At which thickness of a film with (010) faces does the density of states near the Fermi level of W2Mo (Fmmm) come to 0.91 states/eV per atom, within 0.01 states/eV per atom? Calculations with LDA in SIESTA give the answer. The crystal structures were relaxed beforehand with a different method, PBEsol. Results can be looked up for the settings 4.5, 6.7, 8.9 and 11.1 Å, but not for any intermediate setting.

The search begins with a run at 11.1 Å. The result is 0.72 states/eV per atom. With the first run at the edge of the range and its value too low, there is just one direction left. We continue with 8.9 Å and obtain 0.85 states/eV per atom. We are closer but not yet there, so the next run goes further, to 6.7 Å, and gives 0.88 states/eV per atom. Right direction, not far enough. The next run is at 4.5 Å, which gives 0.91 states/eV per atom. This is within the tolerance, so the search stops here.